The question is which thickness of a film with (110) faces gives RuOsB4 (Pmm2) a mean nearest-neighbour distance of 1.9019 Å, within 0.0020 Å. Runs at several settings with PET-OMat-S in UPET answer it. For reference, the available settings are 4.9, 7.3, 9.7 and 12.2 Å, and no others.

We begin at 7.3 Å, which gives 1.8823 Å.

The first value falls short of the target. A second run at 12.2 Å shows the direction of change and gives 1.9032 Å. The value is now close enough to 1.9019 Å, and the search ends after two runs.